The task is to identify, among 11 crystals of space group R3m, one with a volume per atom of 26.11 Å³ within 0.40 Å³. Calculations with PBEsol in the unnamed plane-wave code are carried out for one candidate at a time. The mean atomic mass of each candidate is already known and is listed in the following table.

| candidate | mean atomic mass (u) |
|---|---|
| Al4GaBiAs4 | 69 |
| Zn2Cd2SeS3 | 66 |
| Ga4InAs5 | 77 |
| DyLuZn17 | 76 |
| InCuSe2 | 84 |
| Zn3CdSe2S2 | 66 |
| GeTe | 100 |
| ZrAs | 83 |
| InBPN | 43 |
| CaSbCN | 47 |
| AlGa4As4N | 62 |

Within crystals of space group R3m, earlier results suggest that the volume per atom is mostly larger where the mean atomic mass is higher. The candidates are chosen with this in mind.

The first candidate is Zn2Cd2SeS3, whose volume per atom comes out as 22.69 Å³.

As the value is too low, the search moved to a higher mean atomic mass, taking ZrAs (83 u). The outcome was 19.86 Å³.

Contrary to the guiding tendency, ZrAs led away from the target, which suggests that factors other than mean atomic mass play a part. Further candidates are examined below. Because the result is too low, a candidate with a higher mean atomic mass followed, namely GeTe with 100 u. The calculated value is 26.19 Å³.

This crystal meets the requirement, and the search is accordingly closed.